# Finding the share of Zn replaced by Pt at which ZnNi (P4/mmm) reaches a given mean nearest-neighbour distance

To find the share of Zn replaced by Pt that gives ZnNi (P4/mmm) a mean nearest-neighbour distance of 2.6396 Å within 0.0060 Å, I ran PET-OMat-S calculations in UPET 0.3.1. The setup allows runs at 0, 33.3, 66.7 and 100 % and at no other settings.

I started at 0 %, which gives 2.5179 Å. With the first run at the limit of the range giving a value that was too low, every remaining setting lies on one side of it. Next in line was 33.3 %, which gave 2.5576 Å. Since the last step helped but not enough, the next setting is 100 %, which gives 2.6375 Å. That is close enough to 2.6396 Å, so no further runs are needed.